Among 8 films that contain aluminium, we look for a work function of 4.075 eV. A deviation of up to 0.030 eV is accepted. Candidates are calculated one by one with PBEsol, using GPAW. Earlier calculations give the mean nearest-neighbour distance of each candidate:

```
candidate         crystal structure                    film  mean nearest-neighbour distance (Å)
MnAl(110)                    P4/mmm                   3.9 Å                                2.570
AlFeCoNi(110)                  P4mm                   6.1 Å                                2.387
Zr9Al2Cd(111)                     –  8 Å, Al at the surface                                3.027
SrAl2GaAs(11-20)               P3m1                   6.4 Å                                2.678
Ti2NbAl3(10-10)               P-3m1                  15.6 Å                                2.656
ZnAlPd(110)                       –  8 Å, Zn at the surface                                2.489
AlB2AsP2(010)                  Imm2                   5.2 Å                                2.071
TiAl2(010)                     Pmmn                   9.4 Å                                2.755
```

We use a trend from earlier results. In films that contain aluminium, the work function is mostly smaller when the mean nearest-neighbour distance is larger.

For ZnAlPd(110), the first candidate, the work function is 4.121 eV. The result is above the target. Next: a crystal with a larger mean nearest-neighbour distance, namely Ti2NbAl3(10-10) (2.656 Å). Result: 4.090 eV. The result is within the tolerance of the target. We have found the crystal.